The question was which of 14 crystals of four elements has an estimated Vickers hardness of 7.4 GPa, within 0.2 GPa. The estimated Vickers hardness had to be calculated with PET-MAD-S 1.6 in UPET 0.3.1 for one candidate at a time. As a starting point, here are the volumes per atom of the candidates from earlier calculations.

| candidate | structure | volume per atom (Å³) |
|---|---|---|
| Ga3InSb2As2 | Fmm2 | 27.149 |
| AlInSbAs | Pmm2 | 28.691 |
| GaIn2Sb2P | P3m1 | 29.754 |
| Ga2In4Sb3As3 | C2 | 29.451 |
| Al2Ga2InP5 | R3m | 21.412 |
| Si3Ge2SnN8 | Pm | 11.882 |
| GaIn3Sb3As | Amm2 | 31.732 |
| Al6In2As5N3 | Pm | 18.311 |
| InBSbAs | Pm | 22.857 |
| GaInSbAs | Pmm2 | 28.608 |
| Al4SbAs2P | P3m1 | 23.859 |
| In5SbAs3P | Cm | 29.019 |
| Al3AsPN | Imm2 | 17.166 |
| In6Sb3As2P | Cm | 31.052 |

To choose the next candidate, I relied on earlier results for crystals of four elements: those with a larger volume per atom mostly show a lower estimated Vickers hardness. I began with Al4SbAs2P, whose estimated Vickers hardness came out as 5.6 GPa. As the value was too low, I moved to Al2Ga2InP5, whose volume per atom of 21.412 Å³ is smaller. It gave 6.6 GPa. A straight line through the last two results puts the target at a volume per atom of about 19.454 Å³. Of the candidates left, Al6In2As5N3 comes nearest, at 18.311 Å³, and it gave 7.4 GPa. That result identifies the crystal I was looking for, and no further candidates were examined.